Among 10 crystals that contain sodium, one is sought whose band gap equals 4.66 eV to within 0.20 eV. Candidates are calculated one by one with PBE in Elk. Prior to the calculations, each structure was relaxed using PBEsol.

Known values of mean atomic mass for the candidates are listed below.

```
candidate   structure  mean atomic mass (u)
NaInSe2          R-3m                    74
NaF         rock salt                    21
Na8S3O          Pm-3m                    25
Na3LuCdSe4      P-43m                    75
NaYSe2           R-3m                    67
NaYF4            R-3m                    31
NaLiLu2O4       I-4m2                    55
KNaGa2Te4        I422                    89
NaAlH4         I4_1/a                     9
NaPbO2         P4/mmm                    66
```

In earlier results for crystals that contain sodium, the mean atomic mass and the band gap mostly move in opposite directions: a higher mean atomic mass comes with a smaller band gap. The search uses this. Starting with Na8S3O, the result is 2.13 eV. The value lies below the target. Next comes NaAlH4, which has a lower mean atomic mass, namely 9 u, and gives 4.64 eV. The target was 4.66 eV. This crystal meets it within the tolerance, so the search stops here.